We calculate the minimum direct gap of 14 crystals that contain sulfur one by one with G0W0@PBE in VASP 6.6.1 until one reaches 3.21 eV within 0.10 eV. For the structures, we rely on a prior relaxation with PBE. The table below lists the known mean atomic mass of every candidate.

```
candidate          mean atomic mass (u)
Li5CuSO2 (P4/mmm)                 18.03
Al2SeS (Pmn2_1)                   41.25
Tl3AsSe2S (Cm)                   125.44
ZrSO (P4/nmm)                     46.43
La2Se2S (P-6m2)                   93.56
ZnCd2SeS2 (P3m1)                  72.22
CaMgS2 (R-3m)                     32.13
MgZnCdS3 (P3m1)                   49.71
ZnS (zinc blende)                 48.72
Zn2Be2SeS3 (P3m1)                 40.49
MgS (rock salt)                   28.18
MgS2 (R-3m)                       29.48
CsLiSO (P3m1)                     46.98
KLiSO (P3m1)                      23.52
```

Among crystals that contain sulfur, a higher mean atomic mass mostly goes with a smaller minimum direct gap, according to earlier results. The search uses this to pick the next candidate.

1. The first candidate is Li5CuSO2, and its minimum direct gap comes out as 3.83 eV.
2. This is too high, so we turn to a crystal with a higher mean atomic mass: CaMgS2, with 32.13 u, which gives 4.92 eV.
3. Contrary to the rule of thumb, CaMgS2 takes the result further from the target, which shows that the mean atomic mass is not all that counts. We continue with ZnCd2SeS2, whose mean atomic mass is higher at 72.22 u, because the last result is too high. This yields 1.26 eV.
4. The last two results, joined by a straight line, point to a mean atomic mass of about 50.86 u. Among the candidates left, MgZnCdS3 with 49.71 u is nearest, and its result is 2.76 eV.
5. A straight line through the last two results crosses the target at a mean atomic mass near 42.96 u. We therefore calculate Al2SeS, whose mean atomic mass of 41.25 u is closest, and get 2.67 eV.
6. The result for Al2SeS goes against the rule of thumb and away from the target, showing that the mean atomic mass does not settle the question alone. To bring the result up, we take a crystal with a lower mean atomic mass, namely Zn2Be2SeS3 at 40.49 u. Its result is 3.24 eV.

This crystal meets the target of 3.21 eV, and the search stops.